For MgCN2 (R-3m), the biaxial strain in the (11-20) plane is adjusted until the calculated volume per atom lies within 0.01 Å³ of 10.37 Å³. All runs use LDA in the unnamed code. Runs can be performed at -1.5, -1, -0.5 and 0 %, and at no other setting.

The search begins at 0 %, where the value obtained is 10.44 Å³.

The current result is too high, and stretching a crystal usually gives it more volume. The search therefore moves to -1 %. Result: 10.31 Å³.

The linear estimate based on the last two runs is -0.54 %. At -0.5 %, the nearest setting available, the result is 10.37 Å³.

The tolerance is met, and no further runs are needed. The search took three runs.